For Co2CuRu (Cm), the biaxial strain in the (100) plane is to be found at which the Fermi velocity equals 2.26 ×10⁵ m/s within 0.02 ×10⁵ m/s. To this end, a series of calculations is performed in VASP with PBE. Runs were possible at -3, -1.5, 0, +1.5 and +3 % only, and the discussion below is confined to these settings.

The first calculation, at -1.5 %, gives 2.45 ×10⁵ m/s. As the value exceeds the target and the direction of change is not yet known, a second run is carried out at 0 %. It gives 2.36 ×10⁵ m/s.

Drawing a straight line through the two most recent results, the target would be met at approximately +1.7 %. The calculation is therefore made at +1.5 %, the nearest available setting, and gives 2.25 ×10⁵ m/s. This lies within the tolerance, and the search therefore ends after three runs.

For reference, the following table lists every run in the sequence in which it was performed.

```
strain (%)  mean Fermi velocity (×10⁵ m/s)
-1.5                                  2.45
0                                     2.36
1.5                                   2.25
```